## Search among films with (11-20) faces for a target electron affinity

To find which of 9 films with (11-20) faces reaches an electron affinity of 2.293 eV within 0.070 eV, we ran PBEsol calculations in GPAW 26.7.0, one candidate at a time. All calculations started from structures that had been relaxed with PBE. Values of band gap for all candidates were available from earlier calculations:

| candidate | crystal structure | film | band gap (eV) |
|---|---|---|---|
| BN(11-20) | wurtzite | 6.4 Å | 3.6 |
| AlGaIn2P4(11-20) | P3m1 | 4.0 Å | 2.0 |
| CsRbICl(11-20) | R3m | 10.2 Å | 3.5 |
| Sn3Te2Se(11-20) | P-3m1 | 4.5 Å | 1.1 |
| Pb3TeSeS(11-20) | P3m1 | 6.6 Å | 0.7 |
| GeSn(11-20) | R-3m | 4.4 Å, H-capped | 1.4 |
| Ga2SbP(11-20) | P3m1 | 8.3 Å | 1.1 |
| SiSnC2(11-20) | P6_3mc | 8.4 Å | 0.4 |
| GaAl3N4(11-20) | P3m1 | 7.9 Å | 2.3 |

Earlier results had shown that, for films with (11-20) faces, the band gap and electron affinity mostly move in opposite directions, a larger band gap going with a smaller electron affinity. This informed the choice. For Ga2SbP(11-20), the first candidate, the result was 3.800 eV. Since the result was too high, we chose CsRbICl(11-20), with a larger band gap (3.5 eV). Its result was 1.649 eV. The value was below the target. We moved to a smaller band gap and took GaAl3N4(11-20) (2.3 eV), which gave 3.383 eV. No crystal was found. The rule used for the search, together with the results up to that point, placed the required band gap between 2.3 eV and 3.5 eV. None of the remaining candidates had a value there. Of the crystals computed, CsRbICl(11-20) came closest, with 1.649 eV.